Which biaxial strain in the (010) plane gives Ba3HfTi2O9 (Amm2) a minimum direct gap of 4.209 eV, to within 0.004 eV? We find out by calculating with HSE06 in Quantum ESPRESSO 7.5. We don't relax the structures in these runs. That step uses r2SCAN, a different method, and happens first. The settings we can actually compute are -2.25, -1.5, -0.75 and 0 %, and that is the full list.

We start at 0 % and get 4.253 eV.
Starting at an end of the range, we get a value that is too high. That leaves one direction to search in. -0.75 % comes next and gives 4.209 eV.
That is within the tolerance, so we stop here after two runs.